Suppose we need a crystal with a Young's modulus of 64.1 GPa, within 3.0 GPa, from a set of 11 crystals that contain arsenic. Calculations with PET-OMat-S+D3(BJ) in UPET 0.3.1 are done for one candidate after another. The table below lists the formation energy of each candidate, taken from earlier calculations.

| candidate | structure | formation energy (eV/atom) |
|---|---|---|
| In7Sb3As3P | P1 | -0.099 |
| Al2In2SbAsP2 | Pm | -0.214 |
| Al2GaSbAs2 | P3m1 | -0.229 |
| Cd2Sn2AsP3 | C2 | -0.067 |
| Ca6SbAsN2 | Fm-3m | -1.214 |
| AlGaInSb2As | Pm | -0.095 |
| Mg2Ge2Sb3As | C2 | -0.037 |
| Ga5AsP4 | Imm2 | -0.378 |
| NbRuAs | half-Heusler | -0.416 |
| Bi3As5Te6 | Pm | -0.035 |
| Al3In3Bi3AsP2 | Cm | -0.027 |

Since earlier results for crystals that contain arsenic show that a higher formation energy mostly goes with a lower Young's modulus, this trend serves as a guide in the search.

We begin with Ga5AsP4, which gives 119.7 GPa. The result is too high. Following the rule of thumb, we pick Al3In3Bi3AsP2, which has a higher formation energy of -0.027 eV/atom, and obtain 63.3 GPa. This is the crystal that was sought, so the search ends here.